Which of 10 crystals of space group I4/mcm that contain tellurium reaches a density of 4.936 g/cm³? A deviation of up to 0.090 g/cm³ is accepted. The candidates are calculated one after the other, using r2SCAN in the unnamed code.

Known mean atomic masses of the candidates:

```
candidate,mean atomic mass (u)
RbInTe2,113.9
AlInTe2,99.3
KInTe2,102.3
InTlTe2,143.6
KAlTe2,80.3
NaInTe2,98.3
InTe,121.2
NaGaTe2,87.0
GaInTe2,109.9
ZnPbTe2,131.9
```

Guide for the search: earlier results for crystals of space group I4/mcm that contain tellurium. In these, the density is mostly higher where the mean atomic mass is higher.

The first calculation is for ZnPbTe2. The result is 7.652 g/cm³. Since the value is too high, KAlTe2 follows. Its mean atomic mass of 80.3 u is lower. The calculation gives 4.074 g/cm³. By a straight line through the last two points, the target needs a mean atomic mass of about 92.7 u. Of the remaining crystals, NaInTe2 is closest with 98.3 u. It yields 5.126 g/cm³. Too high. The next pick is NaGaTe2, whose mean atomic mass is lower, at 87.0 u. It gives 4.958 g/cm³. The condition is fulfilled by this crystal. No further candidates are examined.